Out of 11 crystals that contain gallium, which one has a volume per atom of 15.017 Å³ within 0.700 Å³? Candidates are calculated one at a time with SevenNet-l3i5+D3(BJ) in SevenNet to answer this. Each candidate comes with a known mean atomic mass, listed here.

| candidate | structure | mean atomic mass (u) |
|---|---|---|
| GaIn4As5 | I-4 | 90.36 |
| GaCu2BSe4 | I-4 | 65.44 |
| Ga4TeSeS2 | P3m1 | 68.70 |
| Al3GaO6 | R-3 | 24.67 |
| AlGaAg2S4 | I-42m | 55.09 |
| Al4GaAs2P3 | P1 | 42.04 |
| AlGa2N3 | Immm | 34.74 |
| Ga3In4As7 | R3m | 85.21 |
| Al2GaInN4 | Cm | 36.82 |
| GaGeTe | R-3m | 89.98 |
| YAlGaInO6 | R3 | 39.64 |

The choice of candidates is guided by earlier results for crystals that contain gallium, in which a higher mean atomic mass has mostly gone together with a larger volume per atom.

1. GaGeTe was calculated first and gives a volume per atom of 27.718 Å³.
2. As the result lies above the target, the search continues with Al4GaAs2P3, where the mean atomic mass is lower at 42.04 u, and obtains 21.121 Å³.
3. That is too high, so the next candidate should have a mean atomic mass that is lower: Al3GaO6, with 24.67 u. It gives 8.908 Å³.
4. Following a linear estimate based on the last two results, a mean atomic mass near 33.36 u should hit the target. Among the candidates left, AlGa2N3 (34.74 u) is nearest and gives 9.096 Å³.
5. The value falls short, so the next choice is YAlGaInO6, whose mean atomic mass of 39.64 u is higher. Its result is 11.345 Å³.

Unfortunately this one ends without a hit. Every result so far, read together with the rule that steered the search, points to a mean atomic mass between 39.64 u and 42.04 u, and none of the candidates we haven't tried yet lies in that range. For the record, YAlGaInO6 came closest to 15.017 Å³ with 11.345 Å³.